At which number of layers does SnSe2 (CdI2 type) reach a minimum direct gap of 1.388 eV, within 0.010 eV? r2SCAN+D3(BJ) calculations in VASP 6.6.1 answer this. The crystal structures were relaxed beforehand with PBE+D3(BJ). Runs are possible only at 1, 2, 3 and 5 layers.

The run at 5 layers comes out at 1.118 eV.

With the extreme setting the value is too low, which leaves settings on one side only. 2 layers comes next and gives 1.214 eV.

Right direction, not far enough, so 1 layer is next: 1.393 eV.

This is within the tolerance of the target, so the search ends.